## Effective hole mass of LaScHf2O7 (C2) as a function of strain along [010] under uniaxial stress

This section determines the strain along [010] under uniaxial stress at which the effective hole mass of LaScHf2O7 (C2) reaches 1.495 mₑ, within 0.008 mₑ. The question is answered by calculations with PBEsol in Quantum ESPRESSO. The set of permitted settings comprises -0.8, 0, +0.8 and +1.6 % and nothing beyond these.

At 0 %, the first run produces a value of 1.591 mₑ. This value is too high, and a single run does not indicate in which direction to proceed. A second run is therefore made at +0.8 %, giving 1.541 mₑ. According to a linear estimate from the last two runs, the target lies at about +1.54 %. The calculation is carried out at +1.6 %, the nearest available setting, and produces 1.499 mₑ. This agrees with the target within the tolerance, so no further calculation is required.